Pressure as a handle on the effective electron mass of ZrHfSnO6 (P3m1)

Using PBE in Quantum ESPRESSO 7.5, we vary the pressure for ZrHfSnO6 (P3m1) until its effective electron mass comes to 0.815 mₑ, within 0.007 mₑ. We can run the calculations at 0, 5, 10 and 15 GPa, and at no other settings.

Starting at 0 GPa, we get 0.682 mₑ. Starting from an extreme setting gave a value that is too low. That leaves settings on one side only, and the next run, with 5 GPa, gives 0.722 mₑ. A linear estimate from the last two runs puts the target near 16.6 GPa. We run at 15 GPa, the closest setting available, and get 0.817 mₑ. This meets the target of 0.815 mₑ within the tolerance, so no further runs are needed. In total the search took three runs.

The table below lists every run described above, in the order in which it was made.

```
pressure (GPa)  electron mass (mₑ)
0                            0.682
5                            0.722
15                           0.817
```